Among 11 point defects in crystals that contain magnesium, we seek one with a substitution energy of 0.874 eV ± 0.200 eV, computing candidates in turn with MACE-MPA-0 using MACE. Earlier calculations give the change in volume per atom of each candidate:

| candidate | crystal structure | defect | change in volume (%) |
|---|---|---|---|
| MgF2 | Imma | Cu-doped, cell of 24 atoms | −0.93 |
| MgGa2O4 | Imma | Zn-doped, cell of 28 atoms | 0.74 |
| MgGaInO4 | R3m | Li-doped, cell of 28 atoms | −0.26 |
| MgSe | wurtzite | Si-doped, cell of 72 atoms | 0.52 |
| MgZrInC | P-6m2 | O-doped, cell of 32 atoms | −1.44 |
| MgCdTe2 | R3m | Zn-doped, −2% biaxial strain in the (0001) plane, cell of 28 atoms | −0.54 |
| Mg4ZrN4 | P-43m | Li-doped, cell of 36 atoms | −0.99 |
| MgTiB2O6 | R-3 | Sb-doped, cell of 40 atoms | 0.77 |
| Mg2ZnCdTe4 | P3m1 | Al-doped, cell of 32 atoms | −1.95 |
| Mg2SiGeN4 | P2_1 | C-doped, cell of 32 atoms | 0.72 |
| MgZn6Te2Se5 | R3m | Fe-doped, cell of 42 atoms | −0.43 |

For point defects in crystals that contain magnesium, earlier results link a larger change in volume per atom mostly to a higher substitution energy. This guides the selection.

Zn-doped MgGa2O4 is tried first, with a substitution energy of 2.214 eV. This is too high, so a crystal with a smaller change in volume per atom follows: Si-doped MgSe (0.52 %), giving 4.561 eV. Contrary to the rule of thumb, Si-doped MgSe moved the result away from the target. The change in volume per atom alone does not decide, and the search goes on. To lower the result, the next candidate has a smaller change in volume per atom: Zn-doped MgCdTe2 at −0.54 %, yielding 0.785 eV. This crystal is the one sought, and the search ends.